Using PBE in CP2K, the band gap of 12 crystals that contain cadmium is calculated one at a time until one comes to 2.42 eV, within 0.09 eV. The structures used here come from an earlier relaxation with PBEsol, not with the method used for these values. Below, each candidate is listed with its mean atomic mass, which was known beforehand.

```
candidate,mean atomic mass (u)
AlCd2Pd (Pm),89.6
Ca5CdO6 (Cm),34.1
Cd5Te4Se (R3m),115.1
CrCdTeS (P3m1),81.0
Zn6CdHgS8 (P3m1),60.1
Cd5Te4S (R3m),110.5
Cd3As2 (P4_2/nmc),97.4
CdGe2SnN4 (Cm),54.1
CdFe2Co4Si (R-3m),61.0
ZnCdGe2O6 (R3),41.9
Mg3Cd4HgSe4S4 (P3m1),73.0
V2CdO6 (C2/m),34.5
```

Earlier results for crystals that contain cadmium show that those with a higher mean atomic mass mostly have a smaller band gap, so I used that to guide the choice. Starting with Cd3As2, the result was 0.00 eV. Since the result is below the target, I moved to a lower mean atomic mass and took Ca5CdO6 (34.1 u), which gave 2.46 eV. That matches the target of 2.42 eV within the tolerance, so this is the crystal I was looking for. It took two runs to find it.